**Screening crystals that contain silver by their mean nearest-neighbour distance**

The task is to find, among 15 crystals that contain silver, one with a mean nearest-neighbour distance of 1.9319 Å (within 0.0400 Å). Candidates are calculated one by one using PBEsol in VASP. The mean atomic mass of each candidate is known in advance and listed here.

| candidate | structure | mean atomic mass (u) |
|---|---|---|
| Sr2CoAg | P4/mmm | 86 |
| CaAgAuSiS4 | C2 | 63 |
| Al2AgAuO4 | C2/m | 53 |
| GaCu2AgTe4 | I-42m | 102 |
| ZnAg2SnTe4 | Ama2 | 114 |
| LaAgSeO | I4_1md | 85 |
| GaAgTe2 | Ima2 | 108 |
| CrAgSnS4 | P2/m | 58 |
| GaCu2AgSe4 | I-42m | 78 |
| CoAgB2 | Amm2 | 47 |
| CuAgSn2 | P-3m1 | 102 |
| Ag3Pb | Cu3Au type | 133 |
| EuAg2Au3 | P6/mmm | 160 |
| CuAg2SeC3S2N3 | Cm | 42 |
| Ag4TeO5 | P-1 | 64 |

For crystals that contain silver, the mean atomic mass and the mean nearest-neighbour distance have mostly risen together in earlier results. So we pick candidates with that in mind.

Candidate one is ZnAg2SnTe4, which gives 2.6656 Å. That is too high, so next is a crystal with a lower mean atomic mass. This is CrAgSnS4, at 58 u, and it gives 2.4645 Å. The result is too high. We move to CuAg2SeC3S2N3, whose mean atomic mass is lower at 42 u, and get 1.5263 Å. By a linear estimate, the target needs a mean atomic mass of about 49 u. Among the remaining crystals, CoAgB2 is closest at 47 u. Its result is 1.9182 Å. This is the one. No further candidates are needed.